The volume per atom across crystals that contain titanium: finding a match

In this exercise we look among 9 crystals that contain titanium for one with a volume per atom of 23.9 Å³, within 0.3 Å³. The volume per atom is calculated for one candidate at a time with PBE+D3(BJ) in VASP 6.6.1.

For each candidate we already know the mean atomic mass, as listed below.

| candidate | mean atomic mass (u) |
|---|---|
| Ti2ReMoS8 (P3m1) | 52.9 |
| ZrHfTi2Se8 (Pmm2) | 83.1 |
| TiPtSe2S2 (P-3m1) | 77.5 |
| TiSn3Se5S3 (Pm) | 74.6 |
| TiMoSe4 (P-6m2) | 76.6 |
| TiIrBr6 (C2/c) | 89.9 |
| TiTaTe4 (P-3m1) | 123.2 |
| TiMo2Se3S3 (P3m1) | 63.7 |
| TiSn3S8 (Pm) | 55.0 |

We can guide the search with a trend seen in earlier results for crystals that contain titanium: where the mean atomic mass is higher, the volume per atom is mostly larger as well. We begin the search with TiIrBr6, obtaining a volume per atom of 26.5 Å³. The result lies above the target. Following the rule of thumb, we pick a crystal whose mean atomic mass is lower, namely TiSn3Se5S3 (74.6 u), and obtain 23.5 Å³. From the last two results, a linear estimate gives a mean atomic mass of roughly 76.6 u. Among the candidates left, TiMoSe4 is nearest with 76.6 u. The result is 20.3 Å³. The rule of thumb fails for TiMoSe4, whose result lies further from the target than before. The mean atomic mass alone does not settle the matter, and we carry on. Because the value is below the target, we look for a higher mean atomic mass and take ZrHfTi2Se8 (83.1 u). Its result is 24.0 Å³. This matches the target of 23.9 Å³, so the search stops after four runs.